**Which of the crystals that contain oxygen has the wanted minimum direct gap**

Using VASP 6.6.1 with DD-r2SCANH, we calculate the minimum direct gap of 12 crystals that contain oxygen one at a time, until one reaches 4.856 eV within 0.200 eV. Before these calculations, the structures were relaxed with a different method, r2SCAN.

Below, the candidates are listed with their mean atomic mass, which we know beforehand.

| candidate | mean atomic mass (u) |
|---|---|
| Bi4TeSO4 (Cmmm) | 106.0 |
| ZrHf3O8 (Cmmm) | 62.9 |
| LuVO4 (I4_1/a) | 48.3 |
| ZrSnO4 (Pc) | 45.7 |
| SrBi2O6 (P-31m) | 66.8 |
| Y2ScCu3O6 (C2/m) | 42.5 |
| Lu2Si2O7 (C2/m) | 47.1 |
| RbScO2 (P6_3/mmc) | 40.6 |
| ZrTiPb2O6 (P4/mmm) | 64.9 |
| CsAlC2O6 (R-3) | 28.0 |
| Si2GeSnO8 (Pm) | 31.3 |
| Hf3SnO8 (Cmmm) | 65.2 |

For crystals that contain oxygen, earlier results suggest a simple trend: the mean atomic mass and the minimum direct gap tend to move in opposite directions, so a higher mean atomic mass mostly means a smaller minimum direct gap. We let this trend guide the search. The calculation for SrBi2O6 comes first and gives 3.617 eV. This is too low, so we turn to a crystal with a lower mean atomic mass: LuVO4, whose mean atomic mass is 48.3 u. It gives 4.820 eV. The result lies within the tolerance, which makes this the crystal sought. No further candidates need to be checked.